At which isotropic strain does the pressure of GaN (wurtzite) reach −15.1 GPa, within 0.4 GPa? You answer this with PBE calculations in the unnamed plane-wave code. Only the settings -1.95, -0.87, -0.69, +0.86, +3.74, +4.11 and +5.67 % are available for runs.

Run one uses −0.69 % and returns 3.7 GPa. The current value is too high. From physics we know that compressing the lattice raises the pressure, so +3.74 % is the sensible next choice. It yields −14.8 GPa. That meets the target within the tolerance. The search ends here, after two runs.